Search among 12 crystals that contain zinc for a volume per atom of 29.066 Å³, within 0.600 Å³. Method: PBE in the unnamed code, one candidate per run. Candidates and their known mean atomic mass:

| candidate | mean atomic mass (u) |
|---|---|
| Zn2Si3N3 (P-4m2) | 32.1 |
| Zn9BeCd2S12 (Cm) | 50.3 |
| ZnF2 (fluorite) | 34.5 |
| Zn4Ag4SiSnTe6Se4 (P1) | 96.1 |
| Li2ZnO2 (Pn-3m) | 22.3 |
| ZnSeS (P-6m2) | 58.8 |
| Cu2ZnSnS4 (I-4) | 54.9 |
| Zn2Al (cubic Laves) | 52.6 |
| Zn4S (P4/mmm) | 58.7 |
| Zn3Se2S (P3m1) | 64.4 |
| Zn2CdSe3 (I4/mmm) | 80.0 |
| Zn2GaO2 (P6/mmm) | 46.5 |

Earlier results for crystals that contain zinc show that those with a higher mean atomic mass mostly have a larger volume per atom. This guides the choice of candidates.

1. First candidate: Zn4S. Its volume per atom is 19.609 Å³.
2. Below target. Zn2CdSe3, whose mean atomic mass is higher at 80.0 u, gives 25.737 Å³.
3. From a straight line through the last two points, the target corresponds to a mean atomic mass of about 91.6 u. Zn4Ag4SiSnTe6Se4, at 96.1 u, comes nearest among those left and yields 29.299 Å³.

This crystal matches the target of 29.066 Å³. The search ends after three runs.